Question: at which biaxial strain in the (001) plane does the maximum atomic spin moment of CoNi3B2 (Fmm2) reach 0.525 μB, within 0.009 μB? Calculations with LDA in SIESTA are used to answer it. All geometries come from an earlier relaxation with PBE. Runs are available only at -0.75, 0, +0.75 and +1.5 %.

The first run, at 0 %, gives 0.470 μB. The result falls short of the target, and a single run cannot tell which way to move. At -0.75 %, the second run gives 0.396 μB. A straight line through the last two runs reaches the target at about +0.56 %. The nearest available setting is +0.75 %, which gives 0.528 μB. That is within tolerance of the target, so the search stops here.

All runs described above are listed below in the order they were made.

```json
[
  {"strain (%)": 0, "max. spin moment of an atom (μB)": 0.470},
  {"strain (%)": -0.75, "max. spin moment of an atom (μB)": 0.396},
  {"strain (%)": 0.75, "max. spin moment of an atom (μB)": 0.528}
]
```